Among 12 crystals of the CsCl type, one with a density of 9.6 g/cm³, within 0.2 g/cm³, was sought. The density was calculated for one candidate at a time with VASP at the LDA level.

Known values of the mean atomic mass for the candidates are listed as follows.

\begin{tabular}{lr}
\hline
candidate & mean atomic mass (u) \\
\hline
InAg & 111.34 \\
PdOs & 148.32 \\
SmO & 83.18 \\
CuI & 95.22 \\
RbBi & 147.22 \\
AgCl & 71.66 \\
AlRh & 64.95 \\
AlCu & 45.26 \\
TiFe & 51.86 \\
MgSc & 34.63 \\
LaTe & 133.25 \\
NbSi & 60.50 \\
\hline
\end{tabular}

Since, for crystals of the CsCl type, a higher mean atomic mass has mostly been accompanied by a higher density in earlier results, candidates are chosen with this in view.

The calculations began with MgSc, whose density came out as 2.7 g/cm³.

A result below the target was obtained, so InAg was selected, having a higher mean atomic mass of 111.34 u. The calculation gave 9.6 g/cm³.

This crystal meets the tolerance and is recorded as the result of the search, which required two runs.